# Screening crystals that contain tungsten for a target mean nearest-neighbour distance

The task is to find, among 16 crystals that contain tungsten, a crystal whose mean nearest-neighbour distance is 1.754 Å within 0.030 Å. Each candidate is calculated in turn with PET-OMat-S, using UPET. For every candidate the mean atomic mass is known beforehand, as listed here.

```
candidate,mean atomic mass (u)
CrWP2 (P3m1),74.4
CuIrW2 (Pmm2),155.9
CrWO6 (Cmm2),41.5
TaW3Mo (Fmm2),165.7
Zr2HfNbW4Si8 (Pm),88.4
LuWO4 (Cmmm),70.5
W2TeO9 (P4/mmm),53.3
IrWO4 (I4_1md),73.3
TaNbWC3 (P-6),82.3
Nb2WMo2 (Fmm2),112.3
WMo (Cmmm),139.9
CuPtW2 (Pmm2),156.6
WMo2 (I4/mmm),125.2
CrWSi4 (Cmmm),58.0
CoW4P (P4/mcc),137.5
CoNiW2 (P4/mmm),121.3
```

We are guided by earlier results for crystals that contain tungsten: within this group, a higher mean atomic mass mostly goes with a larger mean nearest-neighbour distance.

Starting with WMo, the calculation gives 2.747 Å. Since the value is too high, we choose CrWO6, with a lower mean atomic mass of 41.5 u, and obtain 1.741 Å. This is the crystal we were looking for, so the search ends here.